The question is at which strain along [010] under uniaxial stress the band gap of AlGaAsP (Pm) comes to 0.917 eV, within 0.030 eV. It is settled by PBEsol calculations run in VASP. Runs are possible only at -4.5, -3, -1.5 and 0 %.

The first run, at -3 %, gives 0.822 eV.

The result lies below the target, so a second run at 0 % is needed to find the direction. It gives 1.117 eV.

Drawing a straight line through the last two results puts the target near -2.0 %. Next run at -1.5 %, the nearest available, gives 0.977 eV.

No setting meets the target of 0.917 eV. The results of -3 % and -1.5 %, neighbouring settings, lie on either side of it, but neither is within the tolerance. Closest is -1.5 %, with 0.977 eV. A straight line between the two results reaches 0.917 eV at about -2.1 %.

Runs described so far, listed in the order made:

```
strain (%)  band gap (eV)
-3                  0.822
0                   1.117
-1.5                0.977
```